Calculations with PET-OMAD-S in UPET 0.3.1 were run to find the pressure that brought the maximum zone-centre phonon frequency without LO shift of GaAs (zinc blende) to 287 cm⁻¹ within 3 cm⁻¹. No runs could be made outside the settings 0, 2, 4 and 8 GPa.

The first run, at 0 GPa, gave 255 cm⁻¹. The initial setting was at one end of the range, and the result was too low. All remaining candidates lay on one side of it. The next run used 4 GPa and gave 276 cm⁻¹. The last two runs, joined by a straight line, indicated about 6.1 GPa. At 8 GPa, the closest available, the result was 293 cm⁻¹. No setting met the tolerance. The target of 287 cm⁻¹ lay between the results for the neighbouring settings 4 GPa and 8 GPa, but neither result was close enough. The closest was 8 GPa, with 293 cm⁻¹. Linear interpolation between the two put the target at about 6.6 GPa.